Crystal selection by band gap among crystals of two elements

Among 14 crystals of two elements, a crystal with a band gap of 8.9 eV (tolerance 0.2 eV) is sought. Each candidate is calculated separately with G0W0@PBE in VASP 6.6.1. The crystal structures were relaxed beforehand with LDA.

The mean atomic mass of each candidate is already known and is listed below.

| candidate | structure | mean atomic mass (u) |
|---|---|---|
| SrO | zinc blende | 52 |
| ZrO2 | I4_1/amd | 41 |
| PbTe | zinc blende | 167 |
| WO3 | P4/nmm | 58 |
| Si3Sn | P-4m2 | 51 |
| SiO2 | P3_221 | 20 |
| PbSe | rock salt | 143 |
| CdF2 | fluorite | 50 |
| GeO2 | P4_2/mnm | 35 |
| GaP | wurtzite | 50 |
| TiO2 | P4_2/mnm | 27 |
| RuAs2 | Pnnm | 84 |
| ZrO2 | P4_2/nmc | 41 |
| BSb | zinc blende | 66 |

Earlier results for crystals of two elements show that those with a higher mean atomic mass mostly have a smaller band gap. This guides the choice of candidates.

For ZrO2 (P4_2/nmc), the first crystal calculated, the band gap comes out as 5.6 eV. The value is too low. SiO2, with its lower mean atomic mass of 20 u, is calculated next and yields 9.0 eV. The value lies within the tolerance around the target of 8.9 eV, so this crystal is the one sought.